Pressure and the lattice parameter a of CaHfO3 (cubic perovskite)

Calculations with PET-OMat-S+D3(BJ) in UPET 0.3.1 are used to determine the pressure at which CaHfO3 (cubic perovskite) has a lattice parameter a of 4.037 Å, within 0.004 Å. Because the runs were restricted to 0, 3, 6, 9 and 12 GPa, intermediate settings are not considered here.

A first calculation is made at 9 GPa and gives 4.016 Å.

Given that pressure usually shortens the lattice parameters, and that the present value is too low, the setting 6 GPa follows. Its result is 4.036 Å. With this value inside the tolerance, no further runs are needed.